# Search among crystals that contain gallium for a crystal with a prescribed shear modulus

The search concerned 12 crystals that contain gallium. A shear modulus of 20.0 GPa, with a tolerance of 1.0 GPa, was to be found, and the candidates were calculated one at a time at the MACE-MPA-0 level with MACE.

The table below gives the volume per atom of each candidate, as obtained in earlier calculations.

```
candidate   structure  volume per atom (Å³)
GaInSbAs          R3m                 30.18
Al2Ga3Fe5        C2/m                 12.70
Ga5SbAs4          R3m                 24.83
YGa2BiO6           R3                 12.21
GaTlAsP         I-4m2                 25.65
GaIn6P7           R3m                 25.93
Li4ZnGaAg2        R3m                 15.71
Ga5SbP4          Imm2                 22.39
Sr2GaAgO4      P4/mmm                 15.94
Al5GaAs3N3       P3m1                 16.03
Ga2Ni3Ag3        Pmmm                 14.31
AlGa7Sb2N6         Pm                 15.63
```

Since, for crystals that contain gallium, a larger volume per atom has mostly been accompanied by a lower shear modulus in earlier results, candidates are chosen with this in view. The search was started with Al5GaAs3N3. Its shear modulus was found to be 36.3 GPa. Since the last result was too high, a candidate with a larger volume per atom was taken. For GaTlAsP (25.65 Å³), 19.6 GPa was obtained. This crystal meets the tolerance and is recorded as the result of the search, which required two runs.